Here's the question. At what pressure does the band gap of InAgMo2O8 (I-4) reach 2.50 eV, within 0.03 eV? We answer it with HSE06@PBE calculations in GPAW. Structures first, then these numbers. The structures were relaxed with PBE. Runs are possible at 0, 5, 10, 15 and 20 GPa. That's the full list.

We start at 0 GPa. That gives 2.58 eV. Too high at the extreme setting. So we can drop that end and look only the other way. 10 GPa is next. The result is 2.39 eV. Put a straight line through those two points. The target sits at roughly 4.2 GPa. We run 5 GPa, the nearest setting, and get 2.50 eV. This one is within the tolerance. So we are finished. It took three runs.